Share of Al replaced by Ga required for a target lattice parameter a in AlP (zinc blende)

This entry documents a search for the share of Al replaced by Ga at which AlP (zinc blende) attains a lattice parameter a of 5.456 Å (tolerance 0.002 Å), using PBEsol in VASP 6.6.1. Results exist for the settings 0, 25, 50, 75 and 100 % only. Intermediate settings were not computed.

At 75 %, the initial calculation yields 5.446 Å. This is below the target. Since one run does not show which direction to take, a second run is made at 50 %, giving 5.455 Å. With this result the target of 5.456 Å is met within the tolerance, and the search ends.